The exercise asked at which pressure the elastic constant C44 of SiO2 (rutile) reached 263.5 GPa, within 3.0 GPa. Calculations with PBEsol in VASP were used to answer it. Runs could be carried out only at 0, 4, 8 and 16 GPa, so the search was restricted to these settings.

A first run was made at 16 GPa. It gave 271.8 GPa. With the first run at the end of the available range and its result too high, every remaining candidate lay on one side. We took 8 GPa next and obtained 257.3 GPa. The search stopped at the neighbouring settings 8 GPa and 16 GPa. Their results enclosed the target of 263.5 GPa, yet neither came within the tolerance. Of the two, 8 GPa came closer, giving 257.3 GPa. Interpolating in a straight line gave an estimate of about 11.4 GPa.